We looked for the thickness of a film with (100) faces at which the electron affinity of SnO2 (rutile) comes to 6.33 eV, allowing a tolerance of 0.02 eV. Each run used HSE06 in VASP 6.6.1. Structures were relaxed with PBE first, and the properties were then calculated on those fixed structures with a different method. Calculations are available only at the following settings: 4.8, 7.2, 9.7 and 12.1 Å.

At 12.1 Å, the starting point, the result is 6.42 eV. The first run sat at one end of the available settings and its value came out too high. That leaves only the settings on one side, so the next run uses 7.2 Å, which gives 6.20 eV. The results at 7.2 Å and 12.1 Å fall on either side of the target. A run at 9.7 Å, in between, gives 6.33 eV. That is close enough to the target of 6.33 eV, and the search ends.